This search concerned the shear strain between [001] and [010] needed for Si8GeSnC10 (Pm) to reach a band gap of 0.89 eV, within 0.01 eV. The band gap was calculated with PBEsol, using Quantum ESPRESSO. Runs were possible at 0, +1.8, +3.6 and +5.4 % and at no intermediate or further settings.

Starting at 0 %, the first result was 0.95 eV. At the outermost setting the value was too high. This left the settings on one side only, and of these +3.6 % was taken next. It gave 0.89 eV. This was within the tolerance, and the search ended there.